For PbTiO3 (P4mm), the aim is a band gap of 1.66 eV, within 0.02 eV. The question is what pressure gets there, and PBE calculations in CP2K answer it. Runs are possible at 0, 4, 8 and 16 GPa, and at no other settings.

The first run, at 0 GPa, gives 1.87 eV. With the first run at a limit of the range and its value too high, the remaining candidates all lie on one side. Trying 8 GPa next gives 1.57 eV.

Going by a straight line through the last two runs, the target should be near 5.6 GPa. The nearest setting, 4 GPa, produces 1.67 eV. With that, the target of 1.66 eV is met within the tolerance after three runs.

All the runs mentioned so far appear in the table below, listed in the order in which they were made.

```
pressure (GPa)  band gap (eV)
0                        1.87
8                        1.57
4                        1.67
```